### The formation energy of crystals of space group I4/mmm: locating a chosen value

One at a time, 11 crystals of space group I4/mmm are calculated with rSCAN in VASP 6.6.1 until one shows a formation energy of -1.387 eV/atom, within 0.080 eV/atom.

Listed below is the mean atomic mass of every candidate, which is known in advance.

```
candidate  mean atomic mass (u)
NdAu2Ge2                 136.69
NdAu2Sn2                 155.12
TiTa2N3                   75.30
W2Mo                     154.54
Hf3Nb2O10                 58.75
Hf2W3N5                   97.85
NdAu2Si2                 118.87
ZrTa2C3                   81.53
Hf2Ti3N5                  57.06
ZrHf2C3                   80.71
NbW2                     153.53
```

For crystals of space group I4/mmm, earlier results indicate that the formation energy is mostly higher where the mean atomic mass is higher. The search uses this as a guide. Calculated first, NdAu2Ge2 gives -0.583 eV/atom. Next, because the value is too high, comes NdAu2Si2, whose mean atomic mass of 118.87 u is lower. Its result is -0.648 eV/atom. Too high a result calls for a lower mean atomic mass, and ZrTa2C3, with 81.53 u, gives -0.856 eV/atom. Since the result is too high, the next candidate has a lower mean atomic mass. This is Hf3Nb2O10, at 58.75 u, and it gives -3.295 eV/atom. A straight line through the last two results puts the target at a mean atomic mass of about 76.57 u. Of those left, TiTa2N3 comes nearest (75.30 u), and it gives -1.367 eV/atom. The crystal thus meets the target within the tolerance, and the search ended.